The strain along [0001] under uniaxial stress at which V2AlC (P6_3/mmc) reaches a given mean nearest-neighbour distance

At which strain along [0001] under uniaxial stress does the mean nearest-neighbour distance of V2AlC (P6_3/mmc) reach 2.2065 Å, within 0.0008 Å? Calculations with r2SCAN in VASP 6.6.1 answer this. The available settings are 0, +1, +2 and +3 %, and no others.

At 0 %, the first run gives 2.1896 Å. So far the value is too low. Since stretching a crystal usually moves its atoms apart, we move to +1 %. The result is 2.1949 Å. Draw a straight line through the last two results. It meets the target near +3.2 %. So the next run is at +3 %, which gives 2.2062 Å. This is within the tolerance of the target value. We stop here after three runs.